Calculations with LDA in Quantum ESPRESSO are used to find the pressure at which NbCl3O (P4_2/mnm) has a minimum direct gap of 2.314 eV, within 0.005 eV. Before these calculations, all structures had been relaxed with r2SCAN+D3(BJ). The workflow accepts 0, 1.5, 3 and 4.5 GPa as settings and no others.

At 0 GPa, the first run yields 2.410 eV.
With the first run at an end of the range and its value too high, only one direction is left to explore. The workflow continues with 1.5 GPa: 2.372 eV.
The direction was right, the step too small. Continuing to 3 GPa gives 2.342 eV.
From the last two runs, a linear estimate places the target at about 4.4 GPa. At 4.5 GPa, the nearest setting available, the result is 2.313 eV.
With this result inside the tolerance, the workflow finishes after four runs.